The question is which of 13 crystals of three elements has a density of 5.05 g/cm³, within 0.20 g/cm³. The density is calculated with PBEsol in VASP, one candidate at a time. Known values of mean atomic mass for the candidates are as follows.

| candidate | structure | mean atomic mass (u) |
|---|---|---|
| RbAgF3 | I4/mcm | 50.1 |
| Ti4MoN5 | P-6m2 | 35.7 |
| MgZrO3 | Cmcm | 32.7 |
| CdCoS2 | R3m | 58.9 |
| MgZn2O3 | C2/m | 33.8 |
| KTaO3 | C2/m | 53.6 |
| Mg4CuS5 | I4/mmm | 32.1 |
| NdAl2Ni | Cmcm | 64.2 |
| RbK3Cl4 | Pm-3m | 43.1 |
| Si3Sn4Pb | Cm | 95.8 |
| Ta2Cu5Rh | Amm2 | 97.8 |
| Li4ClF3 | Pm-3m | 15.0 |
| SrZr3O6 | R32 | 45.7 |

Earlier results for crystals of three elements show that those with a higher mean atomic mass mostly have a higher density, and this guides the choice of candidates.

For NdAl2Ni, the first candidate, the result is 5.84 g/cm³. A value that is too high calls for a lower mean atomic mass, so CdCoS2, whose mean atomic mass is 58.9 u, is calculated next, giving 5.02 g/cm³. After two runs, CdCoS2 gives 5.02 g/cm³ and meets the target.